Selection of sheets that contain iodine by effective electron mass

Which of 9 sheets that contain iodine has an effective electron mass of 0.468 mₑ, within a tolerance of 0.008 mₑ? To answer this, the effective electron mass is computed for each candidate in turn with r2SCAN+D3(BJ) in VASP.

Earlier calculations provide the minimum direct gap of each candidate, as listed in the following table.

```
candidate           form  minimum direct gap (eV)
MgI2            3 layers                    4.640
CdI2        single layer                    3.119
HgI2            2 layers                    1.838
Cd2I3Cl     single layer                    2.704
MgZnI4          2 layers                    2.721
SbI3            2 layers                    2.408
Hg3AsSe3SI      2 layers                    1.549
BiI3        single layer                    3.062
CuI             5 layers                    2.164
```

In sheets that contain iodine, a larger minimum direct gap has usually been associated with a larger effective electron mass. This observation, limited to sheets that contain iodine, guides the order in which candidates are examined.

The initial candidate, CuI, gives a value of 0.241 mₑ. Because this value is below the target, the next calculation concerns CdI2, whose minimum direct gap is larger, at 3.119 eV. It returns 0.473 mₑ. The result matches the target of 0.468 mₑ, so this crystal is the one sought, found after two runs.